We sought the share of Ge replaced by Si at which the density of Ge (diamond) reaches 2.3 g/cm³, within 0.1 g/cm³, using AM05 calculations in SIESTA 5.4.2. Only the settings 0, 25, 50, 87.5 and 100 % are accessible in the present set of runs.

A first calculation at 87.5 % results in 2.7 g/cm³. A second run at 50 %, made because the first value was too high and the direction not yet known, yields 3.8 g/cm³. On the other side, at 100 %, the next calculation gives 2.3 g/cm³, the previous step having gone the wrong way. This lies within the tolerance, and the search for 2.3 g/cm³ ended after three runs.